At which biaxial strain in the (001) plane does the strain normal to the plane of Hf2N2O (C2/m) come to -1.377 %, within 0.100 %? This is answered with r2SCAN in VASP 6.6.1. The calculations cover only the settings -2, -1, +1 and +2 %.

The first setting is -2 %. It gives 1.479 %.

The result so far is too high. Since a crystal that is stretched in a plane usually gets thinner across it, the next setting is +1 %. It gives -0.672 %.

A straight line through the last two points crosses the target at about +2.0 %. The run at +2 %, the nearest setting, gives -1.310 %.

With this, the target is reached. Three runs were needed in total.